**Locating a crystal with a set Debye temperature among crystals that contain molybdenum**

Calculations with PET-OMAD-S in UPET are made for one candidate at a time to find which of 9 crystals that contain molybdenum has a Debye temperature of 495.9 K to within 8.0 K. The mean atomic mass is already known for all candidates and is listed as follows.

```
candidate    structure  mean atomic mass (u)
MoGeO4           I-4m2                  38.8
LiTa2Mo        Heusler                 116.2
Ru6WMo           P-6m2                 110.8
TiRu6Mo         P4/mmm                  93.8
NbMoSi4           C2/m                  50.2
IrMoGe2           P2_1                 108.4
TiRuMo2C2         Imm2                  60.8
GaMo6P            Pm-3                  84.5
Hf2Ru3MoSi3       Amm2                  93.4
```

For crystals that contain molybdenum, earlier results link a higher mean atomic mass to a mostly lower Debye temperature. The next candidate is chosen on that basis.

First candidate: NbMoSi4. Calculated Debye temperature: 640.4 K.

The value exceeds the target. Next is Hf2Ru3MoSi3, which has a higher mean atomic mass (93.4 u). Result: 425.7 K.

Fitting a straight line to the last two results gives a mean atomic mass near 79.3 u. GaMo6P, with 84.5 u, is closest among those left and returns 492.5 K.

The value agrees with 495.9 K within tolerance, which identifies this crystal as the one being searched for.